Among 10 crystals of space group R3m, one with a formation energy of −0.8406 eV/atom, within 0.0300 eV/atom, is sought. Each candidate gets its own PBEsol calculation in VASP. From earlier calculations, mean nearest-neighbour distance for each candidate is as follows.

| candidate | mean nearest-neighbour distance (Å) |
|---|---|
| Al3B2As2P3 | 2.1797 |
| YScIn2N4 | 2.3099 |
| Ga7Sb3P4 | 2.4238 |
| Al5AsP4 | 2.3758 |
| In3Au2Bi | 2.8350 |
| Al3GaSb2As2 | 2.5176 |
| GeSe | 2.6670 |
| HfCrSiC | 2.1830 |
| Sc2B3N5 | 1.6790 |
| Mn2NiPdSb2 | 2.5336 |

Among crystals of space group R3m, a larger mean nearest-neighbour distance has mostly gone with a higher formation energy in earlier results, so that guides which candidate to try. The first candidate is In3Au2Bi. Its formation energy comes out as −0.1737 eV/atom. The value lies above the target. A smaller mean nearest-neighbour distance is called for, and HfCrSiC, at 2.1830 Å, gives −0.3708 eV/atom. That is too high, so the next candidate should have a smaller mean nearest-neighbour distance: Sc2B3N5, with 1.6790 Å, which gives −0.8605 eV/atom. The search ends here, with this crystal as the answer.